Calculations with PBE+D3(BJ) in CP2K 2026.2, made for one candidate at a time, are to find which of 9 crystals that contain chlorine has a band gap of 1.4 eV, within 0.2 eV. Before these calculations, the structures were relaxed with PBE.

For all candidates, the mean atomic mass is known beforehand. It is listed below.

```
candidate         mean atomic mass (u)
Cs2PbCl6 (Fm-3m)                    76
Rb5H4Cl (I4/mmm)                    47
CsKSnCl6 (F-43m)                    56
Ba2HCl2F (P-4m2)                    61
BaClF (P4/nmm)                      64
Rb3BrCl2 (P-6m2)                    68
NaAuCl2 (P3m1)                      73
CsK3Cl4 (R-3m)                      49
Ag2BrCl (P4/mmm)                    83
```

Earlier results for crystals that contain chlorine show that those with a higher mean atomic mass mostly have a smaller band gap. This relation guides the choice among the candidates. The search starts with Rb3BrCl2, which gives 4.2 eV. To bring the value down, a crystal with a higher mean atomic mass is needed. Ag2BrCl, with 83 u, gives 0.5 eV. A straight line through the last two results suggests a mean atomic mass near 79 u. Cs2PbCl6, at 76 u, is the nearest remaining candidate and yields 1.5 eV. This crystal meets the target, and the search ends after three runs.